Density of Al2AsP (R3m) as a function of biaxial strain in the (0001) plane

For Al2AsP (R3m), the biaxial strain in the (0001) plane is varied until the density is within 0.004 g/cm³ of 3.029 g/cm³. The runs use PBEsol in VASP. The available settings are limited to -1, -0.5, 0, +0.5 and +1 %.

The initial run is at 0 %. It gives 3.064 g/cm³.

The value so far is too high. Since stretching a crystal usually lowers its density, the next setting is +0.5 %, which gives 3.042 g/cm³.

The last two runs define a straight line that meets the target at about +0.80 %. Running at the nearest available setting, +1 %, gives 3.020 g/cm³.

The results for +0.5 % and +1 % enclose 3.029 g/cm³, yet both fall outside the tolerance, and these two settings are neighbours. The best available result is therefore 3.020 g/cm³, from +1 %. On a straight line between the two, the target is reached at about +0.80 %.

The table below lists all runs described above in the order they were performed.

```
strain (%)  density (g/cm³)
0                     3.064
0.5                   3.042
1                     3.020
```